Selecting a crystal by density of states near the Fermi level from films that contain lanthanum

The task is to find, among 10 films that contain lanthanum, one with a density of states near the Fermi level of 0.917 states/eV per atom within 0.020 states/eV per atom. Candidates are calculated one by one with PBE in VASP 6.6.1. From earlier calculations, the candidates have the following values of mean nearest-neighbour distance:

| candidate | crystal structure | film | mean nearest-neighbour distance (Å) |
|---|---|---|---|
| LaMn2Ge2(101) | I4/mmm | 3.8 Å | 2.56 |
| La2InCu2(101) | P4/mbm | 5.3 Å | 2.74 |
| LaRu2P2(101) | I4/mmm | 7.6 Å | 2.47 |
| LaAlGe(110) | I4_1md | 6.2 Å | 2.70 |
| LaZnNi(10-10) | P-62m | 18.9 Å | 2.73 |
| LaZn(110) | CsCl type | 10.6 Å | 3.16 |
| La2ZnAu(110) | P4/mmm | 8.0 Å | 3.18 |
| LaCe2Te3(001) | – | 10 Å, Ce at the surface | 3.14 |
| LaNiSi2(001) | Cmcm | 8.2 Å | 2.53 |
| LaCo2SiGe(100) | I4mm | 4.0 Å | 2.37 |

Earlier results for films that contain lanthanum show that those with a larger mean nearest-neighbour distance mostly have a higher density of states near the Fermi level. This guides the choice among the candidates. The calculation for LaRu2P2(101) comes first and yields 0.813 states/eV per atom. Too low, so the search moves to a larger mean nearest-neighbour distance. The choice is LaNiSi2(001), with 2.53 Å, which gives 0.622 states/eV per atom. The result for LaNiSi2(001) moved away from the target, against the rule of thumb, so the mean nearest-neighbour distance is not all that counts. To raise the result, a crystal with a larger mean nearest-neighbour distance is taken: LaAlGe(110) (2.70 Å). Its result is 0.430 states/eV per atom. This goes against the rule of thumb: the value for LaAlGe(110) lies further from the target. Other factors besides the mean nearest-neighbour distance play a part. Since the value lies below the target, La2InCu2(101) is chosen next for its larger mean nearest-neighbour distance of 2.74 Å. It yields 0.901 states/eV per atom. The result lies within the tolerance, so this crystal is the one sought. The search took four runs.